# Search over share of As replaced by N for a given bulk modulus of BAs (zinc blende)

The runs below seek the share of As replaced by N at which BAs (zinc blende) has a bulk modulus of 367 GPa, within 10 GPa. All of them were carried out with PET-OMAD-S+D3(BJ) in UPET 0.3.1. Because runs are possible only at 0, 25, 50, 75 and 100 %, any setting outside this list lies beyond what the data set can address.

Starting at 0 %, the value obtained is 140 GPa. The search began at one end of the settings, where the result turned out too low. Only one direction was left open after that, and the following run, at 25 %, gave 180 GPa. Since the last change helped but did not go far enough, the next calculation is placed at 50 %, beyond the previous setting. It gives 198 GPa. The previous step was in the right direction but too small. A run further on, at 75 %, returns 272 GPa. Moving in the same direction as before, since the previous step fell short, the next run at 100 % yields 372 GPa. The result falls within the tolerance around the target 367 GPa, which ended the search after five runs. If the runs are interpolated, exactly 367 GPa is expected at about 98.8 %.

Each run mentioned in this section appears in the table below, arranged in the order of execution.

```
share replaced (%)  bulk modulus (GPa)
0                                  140
25                                 180
50                                 198
75                                 272
100                                372
```